# Finding the pressure that gives Co (fcc) the wanted lattice parameter a

For Co (fcc) I looked for the pressure that gives a lattice parameter a of 3.4749 Å, accepting a deviation of up to 0.0040 Å. The calculations were done with PBE in SIESTA. Only the following settings can be run: 0, 5, 10 and 20 GPa.

At 0 GPa the result is 3.5177 Å. Status: the value is too high. From physics, pressure usually shortens the lattice parameters. I therefore ran 10 GPa next, which returned 3.4734 Å. This is close enough to the target of 3.4749 Å, and the search ends after two runs. Exactly 3.4749 Å would need about 9.66 GPa, interpolated between the runs.